Locating a crystal with a set transverse speed of sound among crystals that contain yttrium

Among 10 crystals that contain yttrium, a transverse speed of sound of 2.41 km/s, within 0.10 km/s, is sought. Each candidate is calculated in turn with PET-OMAD-S in UPET.

Earlier calculations provide the volume per atom listed below for each candidate.

| candidate | structure | volume per atom (Å³) |
|---|---|---|
| YScB4 | Pmmm | 10.9 |
| YSc2Ga3N6 | C2/m | 11.2 |
| Y3Sc2InN6 | P3m1 | 12.9 |
| YSc2AlN4 | Pm | 13.4 |
| YAl4N5 | I4/m | 9.7 |
| Y3Al3In2N8 | Cm | 11.7 |
| YP | rock salt | 22.0 |
| YSb | rock salt | 28.6 |
| YInN2 | P2_1/m | 13.5 |
| YAs | rock salt | 23.8 |

The choice is guided by earlier results for crystals that contain yttrium: a larger volume per atom usually comes with a lower transverse speed of sound. YScB4 is calculated first and gives 5.91 km/s. Too high. Next is a crystal with a larger volume per atom: YAs, at 23.8 Å³. It gives 2.94 km/s. This is too high, so the next candidate has a larger volume per atom: YSb, with 28.6 Å³. It gives 2.41 km/s. This is within the tolerance, and the search stops at this crystal after three runs.